Ba2N (R-3m), lattice parameter c. Want 22.455 Å, within 0.040 Å. Will scan pressure. r2SCAN calculations in the unnamed plane-wave code. The available settings are 0, 0.5, 1 and 2 GPa. Nothing in between can be run.

Run 1, at 0 GPa, gives 22.951 Å.

Value too high at this point. Pressure usually shortens the lattice parameters, so we try 1 GPa next. The run gives 22.479 Å.

Close enough to 22.455 Å. Search done after two runs.